Which of these 12 films that contain gallium has an ionisation energy of 4.432 eV, within 0.040 eV? We find out by calculating one candidate after another with PBEsol in GPAW with local orbitals. Structure relaxation was done separately, with PBE.

For every candidate, the band gap is available from earlier calculations. They are listed below.

\begin{tabular}{lrrr}
\hline
candidate & crystal structure & film & band gap (eV) \\
\hline
Al5Ga3In2N10(11-20) & – & 8 Å, In at the surface & 1.254 \\
GaSb(110) & – & 11 Å, Sb at the surface & 0.430 \\
GaInSb2(11-20) & P3m1 & 4.5 Å & 1.384 \\
Al5Ga3B2N10(11-20) & – & 8 Å, B at the surface & 2.106 \\
Ga5SbP4(100) & Imm2 & 8.0 Å & 1.163 \\
AlGaInAs3(010) & Imm2 & 8.3 Å & 1.056 \\
GaAlN2(11-20) & – & 8 Å, Ga at the surface & 2.044 \\
Ga5Sb3As2(110) & – & 11 Å, As at the surface & 0.380 \\
Ga5Bi2Sb3(110) & – & 11 Å, Bi at the surface & 0.318 \\
Ga5Sb3P2(110) & – & 11 Å, P at the surface & 0.153 \\
AlGa2As2P(11-20) & P3m1 & 4.0 Å & 1.852 \\
Sc2Al5Ga3N10(11-20) & – & 8 Å, Sc at the surface & 2.298 \\
\hline
\end{tabular}

Among films that contain gallium, a larger band gap has mostly gone with a higher ionisation energy in earlier results, so the search uses that.

We start with AlGa2As2P(11-20), which gives 5.435 eV.

Too high. So next a crystal with a smaller band gap: Ga5Bi2Sb3(110), whose band gap is 0.318 eV. It gives 4.032 eV.

Too low. So next a crystal with a larger band gap: AlGaInAs3(010), whose band gap is 1.056 eV. It gives 4.955 eV.

A linear estimate puts the required band gap at about 0.638 eV. Among the remaining crystals GaSb(110), at 0.430 eV, is nearest. Its result is 4.428 eV.

So this is the crystal we were looking for.